The minimum direct gap was to come to 1.371 eV, within 0.090 eV, for one of 11 crystals of space group R-3m. The candidates were calculated singly with PBE in GPAW. The crystal structures had been relaxed with PBEsol beforehand.

Each candidate's mean atomic mass, known beforehand, is given in the table below.

| candidate | mean atomic mass (u) |
|---|---|
| YCuO2 | 46.11 |
| Pb2TeS | 143.51 |
| ZnSnN2 | 53.03 |
| MgZnO2 | 30.42 |
| GeSnTe2 | 111.63 |
| ZnGeN2 | 41.51 |
| ZrTiO4 | 33.85 |
| K4CdP2 | 47.25 |
| ZrRuN2 | 55.08 |
| InTlS2 | 95.83 |
| BaHgF4 | 68.99 |

The choice was guided by earlier results for crystals of space group R-3m, in which a higher mean atomic mass mostly went with a smaller minimum direct gap.

The first candidate was BaHgF4, with a minimum direct gap of 2.642 eV.

Since the value exceeded the target, GeSnTe2, with its higher mean atomic mass of 111.63 u, was taken next, giving 0.196 eV.

Drawing a straight line through the last two results gave a mean atomic mass of about 91.15 u. InTlS2, at 95.83 u, was closest among those left and gave 1.098 eV.

Search stopped after three runs. The results and the guiding rule placed the mean atomic mass of the wanted crystal between 68.99 u and 95.83 u. No candidate left untried had a mean atomic mass in that interval. Closest result: InTlS2, with 1.098 eV.